Goal: the strain along [1-100] under uniaxial stress at which the volume per atom of BN (P6_3/mmc) reaches 9.09 Å³, within 0.01 Å³. Calculations use GFN1-xTB in tblite. The available settings are -1.5, 0, +1.5 and +3 %. No others can be run.

At 0 %, the first calculation gives 9.19 Å³.

Stretching a crystal usually gives it more volume. The value so far is too high. So -1.5 % is tried next. It gives 9.09 Å³.

The value is within the tolerance. The target was 9.09 Å³. Runs made: two runs.